## Finding the pressure that gives Fe2Ni (I4/mmm) the wanted lattice parameter a

So, for Fe2Ni (I4/mmm), we're looking for the pressure where the lattice parameter a comes out at 2.4787 Å, within 0.0010 Å. Each run is a PBE calculation in VASP 6.6.1. The runs available to us cover 0, 1.5, 3 and 4.5 GPa, and nothing in between.

We start at 0 GPa and get 2.4873 Å.

Here is the reasoning. The value is too high, and pressure usually shortens the lattice parameters. Following that, we pick 1.5 GPa and get 2.4785 Å.

Close enough to 2.4787 Å, and the search ends after two runs.

To get exactly 2.4787 Å, interpolation between the runs suggests about 1.47 GPa.